At which biaxial strain in the (11-20) plane does the band gap of ScInO3 (P3m1) reach 2.027 eV, within 0.010 eV? Calculations with PBEsol in GPAW should answer this. Keep in mind that runs are restricted to -2.4, -1.2, 0, +1.2 and +2.4 %.

A first run at −2.4 % comes out at 2.244 eV. Too high on the first run, at the edge of the range. Only one direction is left to search. With −1.2 %, the result is 2.234 eV. The last step helped but fell short, so we go on to +1.2 %, which gives 2.123 eV. The last two runs, joined by a straight line, point to about +3.3 %. So the next run is at +2.4 %, the nearest setting available, and it gives 2.031 eV. Close enough to the target of 2.027 eV. The search ends after four runs.